### Finding a crystal with a given mean nearest-neighbour distance among crystals that contain copper

Goal: a mean nearest-neighbour distance of 2.1320 Å (tolerance 0.0100 Å) among 12 crystals that contain copper. Method: r2SCAN in GPAW 26.7.0, one candidate per run. I list the candidates with their mean atomic mass, which was available before the search.

```
candidate             mean atomic mass (u)
In6Ni2CuAg3Au3 (R3)                  119.0
CdCu2GeSe4 (I-42m)                    78.5
AlCuAgPt (Pmmm)                       98.4
AlInCuAuTe4 (I-4)                    114.1
Cu2S (Pn-3m)                          53.1
GaCuHg2S4 (I-42m)                     82.8
TlCuSeS (Pmm2)                        94.7
CuRu2Sn (Heusler)                     96.1
Cu2HgSiTe4 (I-42m)                   108.3
InCu2Pd2SnBi2 (P3m1)                 123.9
Fe2NiCu4Pt (Amm2)                     77.5
CaCu4As2 (R-3m)                       63.4
```

Earlier results for crystals that contain copper link the two properties: a higher mean atomic mass mostly means a larger mean nearest-neighbour distance. I pick the candidate accordingly.

I began with Fe2NiCu4Pt, whose mean nearest-neighbour distance I calculated as 2.5193 Å.

Since the value exceeds the target, I took Cu2S, whose mean atomic mass is lower at 53.1 u. The result was 2.1260 Å.

That matches the target of 2.1320 Å within the tolerance, so this is the crystal I was after.